At which thickness of a film with (001) faces does the electron affinity of YN (rock salt) reach 2.301 eV, within 0.040 eV? Calculations with PBE in VASP are used to find out. For this, the options are 4.9, 7.4, 9.8 and 12.3 Å, with nothing outside that list.

The search opens with a run at 9.8 Å. The result is 2.898 eV.

Since the result is above the target and one run cannot show the way, the next run is at 4.9 Å. It comes out at 2.273 eV. That falls within tolerance, which finishes the search in two runs.